We determine at what strain along [010] under uniaxial stress the minimum direct gap of SrSnO3 (Imma) comes to 1.671 eV within a tolerance of 0.007 eV. The calculations are carried out with PBEsol+D3(BJ) in SIESTA 5.4.2. Within the present set of calculations, the setting can take only the values 0, +1.2, +2.4 and +3.6 %, and values in between are not accessible.

A first calculation at 0 % gives a value of 1.804 eV. The extreme setting used in the first run produced a value that was too high, which leaves only one side of the range open. The run with +2.4 % follows and gives 1.713 eV.

The linear estimate from the last two runs places the target at roughly +3.5 %, so the next run is made at +3.6 %, the nearest setting available. It gives 1.672 eV. That is close enough to the target, so the search stops at this point, having taken three runs.